Target: a work function of 5.0 eV, within 0.1 eV, among 10 films that contain thallium. Each candidate is calculated with PBE in GPAW 26.7.0, one after the other.

The table below collects the mean nearest-neighbour distance of all candidates, as obtained in earlier calculations.

```
candidate        crystal structure                     film  mean nearest-neighbour distance (Å)
Zr9AlTl2(111)                    –   8 Å, Tl at the surface                                 3.01
Y2In3Tl3(111)                    –  11 Å, Tl at the surface                                 3.23
MgTl2(0001)                      –   7 Å, Tl at the surface                                 2.96
TlSe(10-10)               P6_3/mmc                    9.0 Å                                 2.94
TlCu2Te2(101)               I4/mmm                    7.8 Å                                 2.68
Tl2BiAs(110)                     –   9 Å, Bi at the surface                                 2.76
In2TlHg(11-20)                   –   7 Å, Tl at the surface                                 3.06
TlMo3Te3(10-10)             P6_3/m                    8.4 Å                                 2.83
NaTl(110)                CsCl type                   13.6 Å                                 3.30
InTl(110)                     Imma                    5.6 Å                                 3.29
```

In films that contain thallium, the work function is mostly smaller when the mean nearest-neighbour distance is larger, as earlier results show. The search uses this trend to pick candidates. The first run, for Zr9AlTl2(111), yields a work function of 4.1 eV. The result lies below the target. Next is TlCu2Te2(101), whose mean nearest-neighbour distance of 2.68 Å is smaller, and the calculation gives 5.0 eV. With this value inside the tolerance, the crystal is the one sought, and the workflow finishes after two runs.